# Determination of the share of P replaced by As yielding a specified formation energy for Ga3P2N (Cmc2_1)

The question is at which share of P replaced by As the formation energy of Ga3P2N (Cmc2_1) comes to -0.296 eV/atom, within 0.004 eV/atom. It was answered by calculations with PET-OMat-S using UPET. The settings available for the runs are limited to 0, 25, 50, 75 and 100 %.

Initially, a value of -0.359 eV/atom was obtained at 0 %. With the first run placed at the end of the range and its value found to be too low, the settings on one side were excluded. The calculation at 25 % followed and gave -0.336 eV/atom. According to a straight line through the two latest results, the target lies at about 68 %. At 75 %, the nearest possible setting, -0.296 eV/atom was obtained. This lies within the tolerance, and the search was ended after three runs.